# Volume per atom of LaAlO3 (I4/mcm) tuned by strain along [001] under uniaxial stress

The question was at which strain along [001] under uniaxial stress the volume per atom of LaAlO3 (I4/mcm) came to 11.27 Å³, within 0.01 Å³. This was answered by PBE calculations in VASP 6.6.1. Only the settings 0, +1, +2 and +3 % were available for runs.

First run at 0 %: 11.13 Å³.

The value so far was too low. Since stretching a crystal usually gives it more volume, the next run used +2 %, on the side this pointed to, and gave 11.23 Å³.

The last two results, joined by a straight line, put the target near +2.8 %. The next run was at +3 %, the closest available, and gave 11.28 Å³.

This result was close enough to the target of 11.27 Å³, within the tolerance, and the search was finished.